We have 10 films with (11-20) faces that contain selenium and want one whose ionisation energy is 4.846 eV, give or take 0.050 eV. We calculate the ionisation energy for one candidate after another with r2SCAN in VASP.

We know the mean nearest-neighbour distance of every candidate from earlier calculations. The table shows them.

| candidate | crystal structure | film | mean nearest-neighbour distance (Å) |
|---|---|---|---|
| MgCdSe2(11-20) | R3m | 6.5 Å | 2.544 |
| Mg3HgSe2S2(11-20) | P3m1 | 10.4 Å | 2.467 |
| Ca3SeS2(11-20) | P-6m2 | 10.0 Å | 2.756 |
| Pb5Se2S3(11-20) | R-3m | 8.5 Å | 2.774 |
| GeSnTeSe(11-20) | R3m | 8.4 Å | 2.692 |
| CdPbSeS(11-20) | R3m | 8.1 Å | 2.677 |
| MgZnSeS(11-20) | R3m | 8.0 Å | 2.345 |
| Zn2TeSe(11-20) | P3m1 | 6.3 Å | 2.452 |
| Ge3Sn2Te4Se(11-20) | R3m | 6.4 Å | 2.688 |
| Cd2HgTe2Se(11-20) | P3m1 | 4.5 Å | 2.683 |

For films with (11-20) faces that contain selenium, earlier results tell us something useful: when the mean nearest-neighbour distance is larger, the ionisation energy is mostly lower. So we let the mean nearest-neighbour distance steer the search.

1. Our first calculation, for Ge3Sn2Te4Se(11-20), gives an ionisation energy of 4.960 eV.
2. That lands too high. We choose GeSnTeSe(11-20), which has a larger mean nearest-neighbour distance of 2.692 Å, and get 4.951 eV.
3. Too high. We move to a larger mean nearest-neighbour distance and take Ca3SeS2(11-20), whose mean nearest-neighbour distance is 2.756 Å. It gives 4.596 eV.

Here the search comes up empty. The rule and the data so far tell us to look for a mean nearest-neighbour distance between 2.692 Å and 2.756 Å. We go through the remaining candidates, and none of them lies there. Of all the results, the value for GeSnTeSe(11-20), 4.951 eV, comes nearest.